Goal: a density of 5.61 g/cm³ (within 0.02 g/cm³) for GaInTeSe (R3m), to be reached by adjusting the biaxial strain in the (0001) plane. All runs used PBE+D3(BJ) in GPAW 26.7.0. The runs were limited to -2.4, -1.2, 0, +1.2 and +2.4 %. No other settings were possible.

The first run, at +1.2 %, gave 5.44 g/cm³.

The value so far was too low. Since stretching a crystal usually lowers its density, the next run used 0 %, on the side this pointed to, and gave 5.52 g/cm³.

A linear estimate placed the target at about -1.4 %. The run was made at -1.2 % instead, as the nearest possible setting, and gave 5.61 g/cm³.

The search ended here, since the result was inside the tolerance. Total: three runs.